This memo sets out a search among 11 carbon vacancies in crystals that contain nitrogen for a defect formation energy of 2.304 eV within 0.060 eV, calculating one candidate at a time with r2SCAN in VASP 6.6.1.

Values of maximum shift of a host atom from earlier calculations are available for all candidates and are given here.

```
candidate	crystal structure	defect	max. shift of a host atom (Å)
ZrNbCN	R3m	C vacancy, cell of 27 atoms	0.131
Nb2VCN2	I4/mmm	C vacancy, cell of 29 atoms	0.118
Hf2CN	R-3m	C vacancy, cell of 27 atoms	0.087
Hf2TiC2N	I4mm	C vacancy (next to 5 Hf and 1 Ti), cell of 29 atoms	0.151
Zr3HfC3N	R3m	C vacancy (site 2 of 3), cell of 31 atoms	0.077
ZrHfCN	R3m	C vacancy, cell of 27 atoms	0.102
ZrHf2CN2	Imm2	C vacancy, cell of 29 atoms	0.095
Ta6C2N	P312	C vacancy (site 1 of 2), cell of 26 atoms	0.032
ZrNb3C2N2	P3m1	C vacancy (next to 3 Nb and 3 Zr), cell of 31 atoms	0.059
Hf4CN3	Cmmm	C vacancy, cell of 31 atoms	0.051
HfTiCN	P4/mmm	C vacancy, cell of 31 atoms	0.127
```

For carbon vacancies in crystals that contain nitrogen, previous results indicate that the defect formation energy is mostly lower where the maximum shift of a host atom is larger. The choice of the next candidate follows this trend.

We began with the C vacancy in Hf2CN, which gives 2.571 eV. Since the value is too high, the search moves to a larger maximum shift of a host atom and takes the C vacancy in ZrHfCN (0.102 Å), which yields 2.263 eV. That matches the target of 2.304 eV, so this is the crystal being looked for.